**Biaxial strain in the (0001) plane and the maximum zone-centre phonon frequency without LO shift of AcN (wurtzite)**

We seek the biaxial strain in the (0001) plane for which the calculated maximum zone-centre phonon frequency without LO shift of AcN (wurtzite) equals 366.27 cm⁻¹ within 2.00 cm⁻¹. All runs use r2SCAN in the unnamed plane-wave code. The admissible settings are -0.75, 0, +0.75 and +1.5 %, and no values between them are computed.

The search starts at 0 %. The result there is 390.74 cm⁻¹. The result exceeds the target, but from one run alone the direction of change is unknown. A second run at +0.75 % gives 378.77 cm⁻¹. A straight line through the last two runs reaches the target at about +1.53 %. The nearest available setting is +1.5 %, which gives 365.52 cm⁻¹. This meets the target of 366.27 cm⁻¹ within the tolerance. The search is complete.